The task is to find, among 14 crystals that contain indium, one with a Fermi velocity of 9.54 ×10⁵ m/s within 0.20 ×10⁵ m/s. Candidates are calculated one by one with PBE in the unnamed plane-wave code.

The table gives the mean nearest-neighbour distance of the candidates, known from earlier calculations.

```
candidate   structure  mean nearest-neighbour distance (Å)
In2CO             R3m                                2.206
LuYIn2        Heusler                                3.233
InP         rock salt                                2.769
LuIn3      Cu3Au type                                3.260
GaInSbP          P3m1                                2.594
InN           WC type                                2.390
InCuO2           P4mm                                2.074
In2CN          P4/mmm                                2.381
In2SbN          P-4m2                                2.413
In3Sn            Cmmm                                3.354
InAuSb2           R3m                                2.748
InBi        NiAs type                                3.178
In2NiAg         F-43m                                2.898
InAg3      Cu3Au type                                2.995
```

For crystals that contain indium, earlier results link a larger mean nearest-neighbour distance to a higher Fermi velocity in most cases. The choice of the next candidate follows this trend.

1. The calculation for LuIn3 comes first and yields 7.88 ×10⁵ m/s.
2. To raise the result, a crystal with a larger mean nearest-neighbour distance is taken: In3Sn (3.354 Å). Its result is 9.68 ×10⁵ m/s.

This is the crystal that was looked for, and the search stops here.